At which biaxial strain in its plane does the minimum direct gap of HfS3 (single layer) come to 1.578 eV, within 0.005 eV? Calculations with r2SCAN in VASP answer the question. For this question, the data set offers runs at 0, +0.8, +1.6 and +2.4 % and nowhere else.

The search begins at 0 %, which gives 1.510 eV. A value that is too low at the outermost setting leaves only one direction open. The search therefore tries +0.8 % next and obtains 1.543 eV. Drawing a straight line through the last two results, we expect the target at about +1.65 %. The run at +1.6 %, the nearest option, yields 1.575 eV. That matches the target of 1.578 eV within the tolerance, and the search ends after three runs.